My aim was to find a crystal among 12 crystals that contain phosphorus with a shear modulus of 61.58 GPa, allowing a deviation of 2.00 GPa. Each candidate was calculated separately with SevenNet-0 in SevenNet. The table below lists the formation energy of each candidate, taken from earlier calculations.

| candidate | formation energy (eV/atom) |
|---|---|
| Ta2AsP (Imm2) | -0.68 |
| Nb4As3P (P1) | -0.69 |
| Al6SbAs4P (Cm) | -0.45 |
| Rb2NbAsP (Immm) | -0.22 |
| Al2In3As2P3 (Cm) | -0.36 |
| Ta3AsP2 (Imm2) | -0.75 |
| Al3BAs2P2 (Pmm2) | -0.34 |
| In5As4P (I-4) | -0.22 |
| In3TlP4 (P3m1) | -0.10 |
| InBP2 (P3m1) | 0.13 |
| In6Sb2AsP3 (Cm) | -0.15 |
| Mn3Co4WP4 (Pm) | -0.65 |

For crystals that contain phosphorus, earlier results suggest that the shear modulus is mostly lower when the formation energy is higher. I used this rule to pick candidates. The first candidate I calculated was In6Sb2AsP3, and its shear modulus came out as 14.46 GPa. The value was too low. I therefore picked Ta3AsP2, with a lower formation energy of -0.75 eV/atom, and got 61.29 GPa. So this is the crystal I was searching for, and I stopped at this point.